**Target formation energy among crystals of space group Imm2**

The formation energy was to come to −0.30 eV/atom, within 0.06 eV/atom, for one of 9 crystals of space group Imm2. The candidates were calculated singly with SCAN in VASP.

The table below lists the mean nearest-neighbour distance of each candidate, taken from earlier calculations.

```
candidate  mean nearest-neighbour distance (Å)
Ge5SnPb4                                2.7108
YGa3InN5                                2.1414
GaIn2SbP2                               2.4742
GeSn2Pb3                                2.8205
TaNbN2                                  2.2250
TaVP2                                   2.4249
NbVP2                                   2.4324
Si4Ge5Sn                                2.4178
YSc3InN5                                2.2702
```

The candidates were ordered using earlier results for crystals of space group Imm2: in those, a larger mean nearest-neighbour distance mostly meant a higher formation energy.

The search began with TaNbN2, which gave −1.27 eV/atom.

This was too low, so a crystal with a larger mean nearest-neighbour distance came next: NbVP2, whose mean nearest-neighbour distance was 2.4324 Å. It gave −0.94 eV/atom.

Being too low, the result pointed to a larger mean nearest-neighbour distance. Ge5SnPb4 (2.7108 Å) was calculated next and gave 0.18 eV/atom.

The result was too high. Next came GaIn2SbP2, with a smaller mean nearest-neighbour distance of 2.4742 Å, which gave −0.28 eV/atom.

This was the crystal that was sought, and the search stopped after four runs.